**Finding the pressure that gives ZrTi5 (P-6m2) a chosen mean nearest-neighbour distance**

For ZrTi5 (P-6m2), the mean nearest-neighbour distance should reach 2.765 Å, give or take 0.006 Å. The setting varied is the pressure, and each run uses PBEsol in VASP. Runs are available only at the following settings: 0, 5, 10 and 20 GPa.

The search starts at 0 GPa, which gives 2.832 Å.

The value so far is too high. Since pressure usually brings the atoms closer together, the next setting to try is 10 GPa, and it gives 2.765 Å.

This is close enough to 2.765 Å, so no further runs are needed.